Which biaxial strain in the (001) plane gives InBN2 (P-4m2) a minimum direct gap of 0.78 eV, within 0.01 eV, is the question here, and calculations with PBE in FLEUR settle it. The structures we use had previously been relaxed with a different method, PBEsol. We restrict the runs to -3, -2, -1 and 0 %, and no intermediate settings are computed.

Starting at −3 %, we find 0.70 eV. The initial run, at the extreme setting, undershoots. Since nothing lies further out, the search continues inward with −2 %, which returns 0.75 eV. The two most recent runs define a straight line that meets the target at about −1.4 %. The run at −1 %, the nearest available setting, gives 0.79 eV. This is within the tolerance of the target value, so the search ends.